I want to find the biaxial strain in the (001) plane at which Na3AsSe3 (P2_13) has a strain normal to the plane of -0.814 %, within 0.200 %. For this I use PBEsol in VASP 6.6.1. For this question I work with the settings -2.4, -1.2, +1.2 and +2.4 % only, because those are the ones at which a run can be done.

My first calculation is at -1.2 %. It gives 1.085 %. So far the result is too high, and I know that a crystal that is stretched in a plane usually gets thinner across it. That points me to +1.2 %. It gives -0.948 %.

This is close enough to the target of -0.814 %, and the search ends after two runs. For exactly -0.814 %, interpolation between the runs gives about +1.04 %.